## Finding a crystal with the right formation energy among crystals of space group Pmmm that contain platinum

We want to find, among 10 crystals of space group Pmmm that contain platinum, a crystal with a formation energy of -0.1064 eV/atom, allowing 0.0200 eV/atom either way. The formation energy is calculated for one candidate after another with PBEsol in VASP 6.6.1. Earlier calculations give the volume per atom for every candidate, as shown in the following table.

<table>
<tr><th>candidate</th><th>volume per atom (Å³)</th></tr>
<tr><td>Pd2Pt2SiGe</td><td>15.75</td></tr>
<tr><td>Fe3Co3Pt2</td><td>12.06</td></tr>
<tr><td>Fe3Ni8Pt</td><td>11.06</td></tr>
<tr><td>Al4NiPtIrRu</td><td>13.08</td></tr>
<tr><td>MnNi5PdPt</td><td>11.85</td></tr>
<tr><td>ZnAgPt2</td><td>14.91</td></tr>
<tr><td>Tl2Pt10AsP</td><td>16.16</td></tr>
<tr><td>Mg3PtTe2Se2</td><td>22.34</td></tr>
<tr><td>Fe2CoNi4Pt</td><td>11.25</td></tr>
<tr><td>VPd2Pt2Ge</td><td>15.81</td></tr>
</table>

A useful pattern from earlier results: among crystals of space group Pmmm that contain platinum, a larger volume per atom mostly comes with a lower formation energy. We will use this as a guide.

Starting with Tl2Pt10AsP, we get a formation energy of -0.2027 eV/atom. Since the value falls short, we look for a smaller volume per atom. ZnAgPt2 has 14.91 Å³, and its result is -0.2370 eV/atom. The rule of thumb did not hold for ZnAgPt2, whose result moved away from the target. Other things besides the volume per atom play a role, so the search goes on. To bring the value up toward the target, we try Al4NiPtIrRu, with a smaller volume per atom of 13.08 Å³. The result is -0.8430 eV/atom. Against our expectation, Al4NiPtIrRu gives a result further from the target. Clearly more than the volume per atom matters here, and we carry on. We are below the target, so we go to Fe2CoNi4Pt, whose volume per atom of 11.25 Å³ is smaller. This gives -0.1077 eV/atom. We are now close enough to the target of -0.1064 eV/atom, and this crystal is the one we wanted.